## The band gap of crystals that contain scandium: a search for a target value

Among 10 crystals that contain scandium, we look for a band gap of 0.75 eV. Anything within 0.02 eV will do. The band gap comes from PBE calculations in FLEUR MaX-R8.1, done for one candidate after another. The crystal structures were relaxed beforehand, with PBEsol. We already know the mean atomic mass for every candidate. Here it is:

| candidate | structure | mean atomic mass (u) |
|---|---|---|
| Sc4AlGaN6 | Cmmm | 30.0 |
| Sc3InB | Pm-3m | 52.1 |
| ScCu2Pd | P4/mmm | 69.6 |
| GdScFe4 | F-43m | 70.9 |
| YScAl2N4 | Pmmm | 30.5 |
| Y2Sc2AlN5 | R-3m | 36.5 |
| Y6ScGaN8 | P2/m | 47.5 |
| CaSc2Te2Se2 | P2/m | 77.6 |
| ScOs2 | P6_3/mmc | 141.8 |
| YSc2InN4 | P4mm | 43.7 |

For crystals that contain scandium, past results show a trend. When the mean atomic mass is higher, the band gap is mostly smaller. We let this guide the search.

The first candidate is CaSc2Te2Se2. Its band gap comes out at 0.40 eV. With the result below the target, the search moved to YScAl2N4, whose mean atomic mass is lower at 30.5 u, and obtained 0.76 eV. This crystal meets the target, 0.75 eV, and we stop after two runs.